This section seeks the shear strain between [110] and [001] for which ZnS (zinc blende) attains a mean nearest-neighbour distance of 2.3136 Å, allowing a deviation of 0.0008 Å. The mean nearest-neighbour distance is calculated with PBEsol using the unnamed code. Runs were possible at 0, +2.25, +4.5 and +6.75 % only, and the discussion below is confined to these settings.

At +4.5 %, the initial calculation yields a value of 2.3076 Å.

The value lies below the target. To establish the direction of the dependence, the calculation is repeated at +2.25 %, where the result is 2.3133 Å.

This is sufficiently close to the target value of 2.3136 Å, and the search ends here.